To find the share of P replaced by As that brings the volume per atom of InP (zinc blende) to 26.4 Å³ (within 0.2 Å³), a series of SevenNet-0 calculations was run in SevenNet. Only the following settings can be checked: 0, 25, 50, 75 and 100 %.

At 50 %, the starting point, the result is 27.7 Å³. Too high. With only one point the direction is unclear, so 0 % was tried next, giving 26.4 Å³. The result meets the target (26.4 Å³) within tolerance. Search complete.